Matching a target mean nearest-neighbour distance within crystals of space group I4/mmm that contain silver

Which of 10 crystals of space group I4/mmm that contain silver has a mean nearest-neighbour distance of 2.850 Å, within 0.030 Å? Runs with PET-OMat-S in UPET test one candidate at a time.

For every candidate, the mean atomic mass is known in advance. It is listed below.

```
candidate,mean atomic mass (u)
NaAg2BN2,46.3
KAgO,54.3
Ni8Cu2Ag2SnSb3,81.0
BaAg2Se2,102.2
RbAgO,69.8
NaAgO,49.0
AgW4,168.6
CuAg3,96.8
CsAgO,85.6
Ga2AgS4,53.7
```

Earlier data on crystals of space group I4/mmm that contain silver: mean atomic mass and mean nearest-neighbour distance mostly rise together. So a higher mean atomic mass points to a larger mean nearest-neighbour distance. This guides the selection.

1. The search starts with Ga2AgS4. Result: 2.276 Å.
2. This is too low. The next choice is BaAg2Se2, whose mean atomic mass is higher, at 102.2 u. It gives 2.928 Å.
3. A straight line through the last two results puts the target at a mean atomic mass of about 96.4 u. Closest among those left is CuAg3 (96.8 u), which gives 2.849 Å.

This is the crystal we were looking for. No further candidate is needed.